Picking a crystal from crystals of space group R3m that contain sulfur by its band gap

Which of 9 crystals of space group R3m that contain sulfur had a band gap of 1.526 eV, within 0.100 eV? To find out, we calculated the band gap of one candidate at a time, using B3LYP in VASP 6.6.1. Before these calculations, the crystal structures had been relaxed with PBEsol. For every candidate, the mean atomic mass was known in advance. It is given in the table below.

```
candidate    mean atomic mass (u)
Cd5Se2S3                     81.6
Zn3Cd2Se2S3                  67.5
Mg2Zn3Se2S3                  49.9
Zn2SeS                       60.4
Cd2SnPb2S5                   91.8
GePbSeS                      97.7
CuCSN                        30.4
Mg5Se2S3                     37.6
Sn4TeSeS6                    72.8
```

Our choice was guided by earlier results for crystals of space group R3m that contain sulfur. In those, a higher mean atomic mass had mostly come with a smaller band gap.

The first candidate was CuCSN, and its band gap came out as 3.701 eV.

Since the value was too high, the next candidate needed a higher mean atomic mass. We took Zn3Cd2Se2S3 (67.5 u), which gave 2.159 eV.

We drew a straight line through the last two results. It reached the target at a mean atomic mass of about 82.7 u, so we took Cd5Se2S3, the closest remaining candidate at 81.6 u. It gave 1.994 eV.

Too high. We moved to a crystal with a higher mean atomic mass and chose Cd2SnPb2S5, at 91.8 u. Its result was 1.506 eV.

With 1.506 eV, Cd2SnPb2S5 reached the target, so we stopped after four runs.